The question was what strain along [010] under uniaxial stress brings the minimum direct gap of WMoO6 (Pm) to 4.666 eV, give or take 0.030 eV. I searched for the answer with PBE0@PBE in GPAW. I should mention that the geometries were relaxed beforehand with rVV10. I can't choose the setting freely. The runs can be done at -2.4, -1.2, 0, +1.2 and +2.4 % and at no other values.

Starting at -1.2 %, I got a value of 4.783 eV. The value was above the target. Since a single run doesn't show the direction, I made a second one at +1.2 %, which gave 4.507 eV.

A straight line through the last two runs reaches the target at about -0.2 %. The nearest setting I could use was 0 %, and it gave 4.653 eV. That meets the target: at 0 % the value is 4.653 eV. It took three runs in all.

I have put all of these runs in a table below, in the order they were done.

| strain (%) | minimum direct gap (eV) |
|---|---|
| -1.2 | 4.783 |
| 1.2 | 4.507 |
| 0 | 4.653 |